### Si3GeSnC3 (P3m1): setting the volume per atom by means of the pressure

The question is at which pressure the volume per atom of Si3GeSnC3 (P3m1) reaches 13.40 Å³, within 0.04 Å³. Calculations with r2SCAN+rVV10 in VASP provide the answer. Calculations are available only at 0, 1.5, 3, 4.5 and 6 GPa, so the search is confined to these settings.

The search begins at 0 GPa, where the value is 14.03 Å³. Because pressure lowers the volume per atom, a result that is too high points to the side of the range where 1.5 GPa lies, and the run at that setting gave 13.81 Å³. From the last two runs, a linear estimate puts the target at roughly 4.3 GPa. The closest setting that can be used is 4.5 GPa, where the value is 13.41 Å³. That result falls within the tolerance, which brought the search to an end.